**Tuning the volume per atom of CuIrMo2 (Pmm2) through the pressure**

At which pressure does the volume per atom of CuIrMo2 (Pmm2) reach 13.742 Å³, within 0.020 Å³? We answer this with calculations using PBEsol in VASP 6.6.1. Settings in between cannot be run. The allowed settings are 0, 2, 4, 6 and 8 GPa.

The first run is at 0 GPa. It gives 14.025 Å³. Our value is too high. It is known that pressure lowers the volume per atom. This points to 2 GPa as the next setting. With 2 GPa, the value is 13.929 Å³. A straight line through the last two runs reaches the target at about 5.9 GPa. The nearest available setting is 6 GPa. It gives 13.746 Å³. The value lies within the tolerance. We stop after three runs.